### Screening films with (001) faces that contain boron for a target surface energy

SevenNet-0 calculations in SevenNet 0.13.0, one candidate at a time, are used to find which of 11 films with (001) faces that contain boron reaches a surface energy of 3.714 J/m² within 0.070 J/m². Previously calculated mean nearest-neighbour distances of the candidates are given below.

```
candidate     crystal structure    film  mean nearest-neighbour distance (Å)
ScBN2(001)                 C2/m   4.9 Å                                1.641
MnB(001)                   Pnma   8.2 Å                                1.955
NiB(001)                   Cmcm   8.9 Å                                1.896
VB(001)                    Cmcm   7.4 Å                                2.005
ThB12(001)                Fm-3m   7.6 Å                                1.730
Mg2MnB6(001)               C2/m  18.4 Å                                1.895
CoWB(001)                  Pnma   9.8 Å                                2.159
CoB(001)                   Pnma   7.8 Å                                1.934
GdB12(001)                Fm-3m  11.2 Å                                1.754
Fe2MoB4(001)               Immm   6.3 Å                                1.947
FeB(001)                   Pnma   8.0 Å                                1.920
```

The choice is guided by earlier results for films with (001) faces that contain boron: those with a larger mean nearest-neighbour distance mostly have a higher surface energy. First, ThB12(001) is calculated: 1.941 J/m². To raise the result, the next candidate has a larger mean nearest-neighbour distance: VB(001) at 2.005 Å, yielding 3.342 J/m². Since the value lies below the target, we turn to CoWB(001), whose mean nearest-neighbour distance is larger at 2.159 Å. It gives 3.741 J/m². This crystal fulfils the requirement, and the search is complete after three runs.